At which pressure does the volume per atom of Ge3SnTe4 (Pmmm) reach 26.539 Å³, within 0.040 Å³? This is answered with LDA calculations in SIESTA. Possible runs are restricted to the settings 0, 0.5, 1 and 2 GPa.

Run 1 is at 0.5 GPa. It gives 26.729 Å³.

So far the result is too high. From physics we know that pressure lowers the volume per atom. Following that, the next run is at 1 GPa, which gives 26.517 Å³. The result falls within the tolerance. No further runs are needed.